For KSn2BiO6 (Amm2), which strain along [010] under uniaxial stress brings the band gap to 0.58 eV, within 0.01 eV? Each trial is an LDA calculation in SIESTA. All structures were first relaxed with PBE. The calculations here then started from them. The available settings are -2, -1, 0, +1 and +2 %. There are no runs at any other setting.

At 0 %, the result is 0.55 eV. Too low, and one run alone gives no direction. At -1 % the result is 0.58 eV. That is within the tolerance, so the search stops here.